Searching among films that contain potassium for a given band gap

The problem is to find which of 11 films that contain potassium has a band gap of 3.1 eV, within 0.3 eV. The band gap is calculated with r2SCAN in the unnamed plane-wave code, for one candidate at a time.

The table below lists the mean nearest-neighbour distance of the candidates, as obtained in earlier calculations.

| candidate | crystal structure | film | mean nearest-neighbour distance (Å) |
|---|---|---|---|
| Cs3K2AgSb2(10-10) | R-3m | 8.9 Å | 3.240 |
| KSbO3(10-11) | R-3 | 9.1 Å | 2.082 |
| KYF4(11-20) | – | 8 Å, K at the surface | 2.252 |
| K2O(110) | antifluorite | 11.2 Å | 2.682 |
| K2SeBr2O5(11-20) | – | 12 Å, Se at the surface | 1.957 |
| KNa2SbS4(001) | I-42m | 11.7 Å | 2.590 |
| KNa2AsO4(100) | I-42m | 5.7 Å | 1.933 |
| K4ZnP2(11-20) | R-3m | 14.2 Å | 2.779 |
| KHg2(100) | Imma | 5.1 Å | 3.229 |
| Rb2K3Cl5(110) | – | 11 Å, Rb at the surface | 3.142 |
| RbKY2F8(11-20) | – | 8 Å, Rb at the surface | 2.263 |

For films that contain potassium, earlier results indicate that the band gap is mostly smaller where the mean nearest-neighbour distance is larger. The choice of candidate is guided accordingly.

The first candidate is KNa2AsO4(100). Its band gap comes out as 4.0 eV.

Too high a value calls for a larger mean nearest-neighbour distance. The next candidate is KSbO3(10-11), at 2.082 Å, and it yields 3.2 eV.

This meets the requirement, and the search is complete after two runs.